This search looks for the pressure at which KLiSe (P4/nmm) has a density of 3.07 g/cm³, within 0.02 g/cm³. Each run uses PBEsol in VASP 6.6.1. Runs are available only at 0, 1.5, 3 and 4.5 GPa.

The first run, at 0 GPa, gives 2.91 g/cm³. So far the result is too low. Because pressure raises the density, the search moved to 1.5 GPa. That run gave 3.06 g/cm³. No further runs are needed. The tolerance is met.